Search over pressure for a chosen minimum direct gap of YAlIn2N4 (I4/mmm)

I want the pressure that brings the minimum direct gap of YAlIn2N4 (I4/mmm) to 1.23 eV, within 0.02 eV, and I find it through r2SCAN calculations in the unnamed plane-wave code. Runs are possible at 0, 2, 4 and 8 GPa, and at no settings outside this list.

My first run is at 4 GPa and gives 1.30 eV. The value is above the target. With a single run I cannot tell which direction lowers it, so I try 2 GPa next and get 1.22 eV. This result is close enough to the target of 1.23 eV, and I end the search after two runs.